We seek, among 10 crystals that contain oxygen, one with a refractive index of 2.245 (tolerance 0.020). Candidates are calculated one by one with PBE in VASP. The candidates and their minimum direct gaps, as found in earlier calculations, are given in the table.

```
candidate  structure  minimum direct gap (eV)
RbBrO3           R3m                      4.0
KNbO3           Amm2                      3.1
Y2Hf2O7        Fd-3m                      3.3
NaTaO3          Pnma                      2.6
LaBO3         P2_1/m                      4.3
YGaO3           R-3c                      3.7
K2ZrAlBO6        R3m                      3.5
LiTaO3           R3c                      3.7
MgTi2PbO6       I4mm                      2.7
LaYO3         P2_1/m                      4.1
```

Earlier results suggest that, for crystals that contain oxygen, a larger minimum direct gap usually comes with a lower refractive index, so we choose accordingly.

Starting with LaBO3, the calculated refractive index is 1.920.

Too low. We therefore take K2ZrAlBO6, whose minimum direct gap is smaller (3.5 eV), and obtain 1.790.

Contrary to the rule of thumb, K2ZrAlBO6 took the result further from the target. The minimum direct gap alone does not decide the matter, and we go on. Since the value falls short of the target, we choose a smaller minimum direct gap: NaTaO3 (2.6 eV), which gives 2.299.

From the last two results, a straight line places the target at about 2.7 eV in minimum direct gap. We take MgTi2PbO6 (2.7 eV) and obtain 2.235.

That matches the target within the tolerance, and the search is complete after four runs.